We seek the biaxial strain in the (010) plane at which SiGe3O8 (P2/m) has a density of 5.55 g/cm³, to within 0.01 g/cm³, and determine it with rigid-ion Morse calculations in LAMMPS. We are restricted to the settings 0, +0.8, +1.6 and +2.4 %, since these are the only ones for which calculations can be run.

The first run, at 0 %, gives 5.67 g/cm³.
It helps here to recall that stretching a crystal usually lowers its density. The value obtained so far is too high, so the next run uses +0.8 %, on the side this indicates, and yields 5.61 g/cm³.
Drawing a straight line through the last two results, we expect the target at about +1.60 %. The closest setting we can use is +1.6 %. It gives 5.55 g/cm³.
This is close enough to the target, and no further run is needed.